This section searches 10 crystals that contain oxygen for a minimum direct gap of 9.04 eV within 0.10 eV. Each candidate is calculated in turn with HSE06 in the unnamed code. The calculations start from crystal structures relaxed with r2SCAN+rVV10.

For all candidates, the mean atomic mass is known in advance, as the following table shows.

<table>
<tr><th>candidate</th><th>structure</th><th>mean atomic mass (u)</th></tr>
<tr><td>CuCNO</td><td>Cm</td><td>26.4</td></tr>
<tr><td>AgCNO</td><td>Cm</td><td>37.5</td></tr>
<tr><td>PtIClO8</td><td>R3</td><td>44.1</td></tr>
<tr><td>ZnPbO2</td><td>P4mm</td><td>76.1</td></tr>
<tr><td>AgPbBrO</td><td>P4/nmm</td><td>102.7</td></tr>
<tr><td>CO2</td><td>Cmce</td><td>14.7</td></tr>
<tr><td>NiO2</td><td>CdI2 type</td><td>30.2</td></tr>
<tr><td>MoO3</td><td>P2_1/m</td><td>36.0</td></tr>
<tr><td>W3Te5O</td><td>Cm</td><td>133.9</td></tr>
<tr><td>PbO</td><td>P6_3mc</td><td>111.6</td></tr>
</table>

Earlier results establish a rule that holds for crystals that contain oxygen: as the mean atomic mass rises, the minimum direct gap mostly falls. This rule steers the search. For the first candidate, W3Te5O, the calculation yields 1.37 eV. This is too low, so we turn to a crystal with a lower mean atomic mass: CO2, with 14.7 u, which gives 9.05 eV. The result matches the target within the tolerance, which identifies this crystal as the one sought.